We ask at which biaxial strain in the (0001) plane the volume per atom of MgS (P6_3mc) reaches 23.035 Å³, within 0.050 Å³, and answer this with PBEsol calculations in the unnamed code. Calculations are available only at the following settings: -2, -1, 0, +1 and +2 %.

At 0 %, the initial run returns 22.566 Å³. The current value is too low, and the physics offers a clear guide here: stretching a crystal usually gives it more volume. Following this, the search turns to +1 %, where the value is 22.816 Å³. A straight line through the last two runs reaches the target at about +1.9 %. The nearest available setting is +2 %, which gives 23.062 Å³. That result is close enough to the target, so no further runs are needed. In total the search took three runs.